Selecting a crystal by electron affinity from a set of films with (010) faces

Using optB86b-vdW calculations in VASP 6.6.1, one crystal at a time, we look among 12 films with (010) faces for an electron affinity of 2.93 eV, within 0.09 eV. Before these calculations, the structures were relaxed with PBEsol, a different method. We start from what earlier calculations have already established, namely the band gap of each candidate, given in the table that follows.

```
candidate     crystal structure             film  band gap (eV)
Ga2Se3(010)                  Cc           17.5 Å            1.2
MgZnO2(010)              Pmc2_1           11.2 Å            1.7
SiGe3(010)                 Imm2  6.5 Å, H-capped            0.8
Mg2SeS(010)                Pmmn            5.3 Å            2.4
Ge2SiN4(010)             P2_1/m            7.6 Å            0.9
BaCSNCl(010)             P2_1/m            4.6 Å            4.1
Mg2SnS3(010)               Immm           11.0 Å            1.8
Ga3InN4(010)                 Cm            8.2 Å            1.1
GeSnTe2(010)                 Cm            8.6 Å            0.4
CsHClF(010)                Ima2           10.3 Å            4.8
Ge2TeS(010)                  Cm           11.9 Å            0.7
CsPbBr3(010)               Pnma            9.1 Å            3.2
```

Earlier results for films with (010) faces show that band gap and electron affinity mostly move in opposite directions, so that a larger band gap tends to go with a smaller value of electron affinity. We use this to guide the choice among the candidates.

The search opens with CsHClF(010), whose electron affinity is 1.90 eV.

Since the result is too low, we choose CsPbBr3(010), whose band gap of 3.2 eV is smaller. The calculation gives 2.83 eV.

This is too low, so we turn to a crystal with a smaller band gap: Mg2SeS(010), whose band gap is 2.4 eV. It gives 2.99 eV.

This crystal is therefore the one we were looking for.